# Which biaxial strain in the (0001) plane gives MgZnO2 (R-3m) the wanted density

Problem: at which biaxial strain in the (0001) plane does the density of MgZnO2 (R-3m) reach 5.381 g/cm³, within 0.020 g/cm³? I answer this with rev-vdW-DF2 calculations in CP2K. For the calculations, I am limited to -4.5, -3, -1.5 and 0 %.

The first run, at 0 %, gives 5.101 g/cm³. So far the value is too low. From physics, stretching a crystal usually lowers its density. I therefore continue with −1.5 %, and the result is 5.213 g/cm³. Still not far enough. I move on to −3 % and obtain 5.330 g/cm³. The last step went the right way but not far enough, so I go on to −4.5 %. It gives 5.453 g/cm³. Between the neighbouring settings −4.5 % and −3 % the result passes the target of 5.381 g/cm³, but neither comes close enough. The nearest is −3 % at 5.330 g/cm³. Interpolating linearly, I estimate the target would be reached at about −3.6 %.